Lattice thermal conductivity at 300 K of crystals that contain arsenic: selection of a candidate

The aim is to find which of 10 crystals that contain arsenic has a lattice thermal conductivity at 300 K of 43.0 W/(m K), within 0.7 W/(m K). The lattice thermal conductivity at 300 K is calculated for one candidate at a time with r2SCAN in VASP.

Earlier calculations provide the transverse speed of sound for all candidates, as listed below.

| candidate | structure | transverse speed of sound (km/s) |
|---|---|---|
| GaAs | zinc blende | 3.0 |
| Ga4SbAs3 | P-43m | 2.8 |
| GaB2SbAs2 | P3m1 | 3.7 |
| InAs | zinc blende | 2.3 |
| GaAlAs2 | R3m | 3.2 |
| In2AsP | P3m1 | 2.5 |
| Ga4As3P | P-43m | 3.1 |
| GaAlAs2 | P-4m2 | 3.2 |
| Al2GaSbAs2 | P3m1 | 3.0 |
| AlIn2As3 | P3m1 | 2.6 |

The choice was guided by earlier results for crystals that contain arsenic, in which a higher transverse speed of sound mostly comes with a higher lattice thermal conductivity at 300 K.

The search begins with GaB2SbAs2, which gives 50.1 W/(m K). The value is above the target, and GaAlAs2 (R3m), with a lower transverse speed of sound of 3.2 km/s, is tried next. It gives 42.9 W/(m K). The result matches the target of 43.0 W/(m K), so this is the crystal sought. The search took two runs.